**Locating a chosen band gap among crystals of four elements**

This section searches 10 crystals of four elements for a crystal with a band gap of 1.83 eV, to within 0.10 eV. Each candidate in turn is calculated in GPAW 26.7.0 with HSE06@PBE. The structures used here are those obtained from a preceding relaxation with PBEsol.

The table below lists the mean atomic mass of each candidate, which is already known.

| candidate | structure | mean atomic mass (u) |
|---|---|---|
| MgZr2PbS6 | Pmm2 | 61 |
| TaNbBi2O8 | Pm | 68 |
| Cs2AgAuO2 | Fmmm | 100 |
| Zn2BeHgTe4 | I-42m | 106 |
| Si2GeSnO8 | Cmmm | 31 |
| Mg2GeSn5O8 | Pm | 53 |
| AlIn2SbP2 | Imm2 | 73 |
| HfSi2SnO8 | Pmmm | 40 |
| CdMoSiO6 | P312 | 37 |
| Zn4HgSe2S3 | Cm | 72 |

For crystals of four elements, earlier results link a higher mean atomic mass to a smaller band gap in most cases. The choice of the next candidate follows this rule. We begin with Cs2AgAuO2, which gives 2.75 eV. This is too high, so a crystal with a higher mean atomic mass comes next: Zn2BeHgTe4, with 106 u. It gives 1.88 eV. This crystal is the one sought, and the search ends after two runs.